For 16 crystals of two elements, SevenNet-l3i5 calculations in SevenNet 0.13.0 determine the density one crystal at a time until one matches 12.521 g/cm³ within 0.500 g/cm³. Each candidate comes with a known mean atomic mass, listed below.

```
candidate    structure  mean atomic mass (u)
YPt3        Cu3Au type                 168.5
Al5Cu2        P6_3/mmc                  37.4
PtSe         rock salt                 137.0
NiIr4             R-3m                 165.5
NiW2          fluorite                 142.1
TaB          rock salt                  95.9
NaC           I4_1/acd                  17.5
Sn3N4             P31c                  58.9
Au2S3             Fdd2                  98.0
CrC            WC type                  32.0
NbN          rock salt                  53.5
NaAu2      cubic Laves                 139.0
ScAl         CsCl type                  36.0
MoN            WC type                  55.0
Hf2Cu      cubic Laves                 140.2
WO3             P6/mmm                  58.0
```

In earlier results, crystals of two elements whose mean atomic mass is higher mostly show a density that is higher. The choice of candidates relies on this.

We start with YPt3, whose density comes out as 15.897 g/cm³. Since the value is too high, we move to a lower mean atomic mass and calculate PtSe (137.0 u), which yields 12.190 g/cm³. With this result inside the tolerance, the search is complete.